**Finding the share of Na replaced by Li at which NaBr (rock salt) has the mean nearest-neighbour distance we want**

The goal is a mean nearest-neighbour distance of 2.93 Å for NaBr (rock salt), within 0.01 Å. We look for the share of Na replaced by Li that gives it. The runs use r2SCAN in GPAW 26.7.0. The catch is that runs exist for 0, 25, 50, 75 and 100 % and for nothing in between.

The first run is at 50 %. It gives 2.88 Å. This falls short. One run cannot show the direction, so we check 25 %. It gives 2.93 Å. This is close enough to 2.93 Å. We are done, after two runs.